**The strain along [001] under uniaxial stress at which SiGeSn2O8 (Cmmm) reaches a given minimum direct gap**

This part of the data set asks at which strain along [001] under uniaxial stress the minimum direct gap of SiGeSn2O8 (Cmmm) reaches 3.201 eV, within 0.020 eV. The answer comes from calculations with G0W0@PBE in VASP 6.6.1. Structural relaxation was done beforehand with PBEsol, and the values here were calculated on those structures. The settings covered by the runs are -2.4, -1.2, 0, +1.2 and +2.4 %. No other settings can be checked with this data.

At -2.4 %, the first calculation gives 3.431 eV.

The first run used a setting at one end of the available range, and its value came out too high. Only settings on one side of it remain, so the next run uses 0 %. It gives 3.208 eV. Since this falls within the tolerance, the search is complete.